# Which biaxial strain in the (111) plane gives SiC (zinc blende) the volume per atom we want?

At which biaxial strain in the (111) plane does the volume per atom of SiC (zinc blende) reach 10.406 Å³, within 0.010 Å³? I answer this with PBE calculations in VASP. Keep in mind that the calculations cover just -1.5, -1, -0.5 and 0 %. Values in between were not computed.

I begin with -1.5 %, which yields 10.217 Å³. With the value too low, I look at what we know: stretching a crystal usually gives it more volume. This points me to -0.5 %, and that run gives 10.405 Å³. The result lies within the tolerance, so I am done after two runs.